**Adjusting the density of ZrSnS4 (P2/m) by pressure**

We want to find the pressure at which the density of ZrSnS4 (P2/m) comes to 4.552 g/cm³, to within 0.010 g/cm³, and use LDA calculations in VASP 6.6.1 for this purpose. The calculations can only be run at the following settings: 0, 0.5, 1, 1.5 and 2 GPa.

At 0 GPa, the starting point, the result is 4.349 g/cm³. As pressure raises the density, and the present value is too low, the search moves towards 0.5 GPa. With this setting we obtain 4.408 g/cm³. The linear estimate from the last two runs is about 1.72 GPa. The nearest available setting is 1.5 GPa, and there the value is 4.508 g/cm³. From a straight line through the two latest points, the target should lie near 1.94 GPa. The closest setting available, 2 GPa, yields 4.552 g/cm³. The result therefore meets the target of 4.552 g/cm³ within the tolerance, and we end the search.